For HfRh3 (Cu3Au type), the biaxial strain in the (001) plane is sought that yields a mean nearest-neighbour distance of 2.7186 Å, with a tolerance of 0.0050 Å. Answers are obtained from PBEsol calculations carried out with the unnamed plane-wave code. In the present work, only the settings -3.6, -2.4, -1.2 and 0 % were accessible to calculation.

The first run, at 0 %, gives 2.7538 Å. The value obtained so far is too high. Since stretching a crystal usually moves its atoms apart, the next run used -2.4 %, which gave 2.6877 Å.

A linear estimate from the last two runs gives about -1.3 %. The nearest setting that can be used is -1.2 %, yielding 2.7207 Å. The result agrees with the target of 2.7186 Å within the tolerance, which concludes the search.